We have 13 crystals that contain carbon and want one whose bulk modulus is 201 GPa, give or take 8 GPa. The bulk modulus is calculated with PET-OMAD-S in UPET, one candidate at a time.

For each candidate, the formation energy is known from calculations done before. The values are:

| candidate | formation energy (eV/atom) |
|---|---|
| TaNbWC3 (I4mm) | -0.369 |
| ZrHf3Al2C2 (P3m1) | -0.726 |
| Zr3MoC4 (C2/m) | -0.726 |
| Si3Ge2PbC2 (Cmm2) | 0.425 |
| Ge4Sn2Pb3C (Imm2) | 0.473 |
| Si3GeC2 (C222_1) | 0.131 |
| Si3Ge2SnC2 (P3m1) | 0.338 |
| Sc2AlC2 (I4/mmm) | -0.457 |
| TaNbC2 (R3m) | -0.014 |
| Ta5NbC6 (C2/m) | -0.682 |
| Zr3VC2N2 (R3m) | -1.274 |
| Hf2TaNbC4 (I4/mmm) | -0.867 |
| Zr2NbCN2 (P3m1) | -1.487 |

Earlier results for crystals that contain carbon show that those with a higher formation energy mostly have a lower bulk modulus. We use this to guide the choice.

We began with TaNbWC3, whose bulk modulus comes out at 311 GPa. The result is above the target, so the next pick has a higher formation energy. That is Ge4Sn2Pb3C, with 0.473 eV/atom, and it gives 50 GPa. Going by a linear estimate from the last two results, the target lies at a formation energy of about -0.014 eV/atom. The best match left is TaNbC2 at -0.014 eV/atom, giving 220 GPa. A linear estimate from the last two results points to a formation energy near 0.040 eV/atom. The nearest remaining candidate is Si3GeC2 (0.131 eV/atom), which gives 148 GPa. The search ends here without a match. Going by the results so far and the rule that guided the search, the crystal we want should have a formation energy between -0.014 eV/atom and 0.131 eV/atom, but none of the untried candidates falls in that range. The closest result came from TaNbC2, at 220 GPa.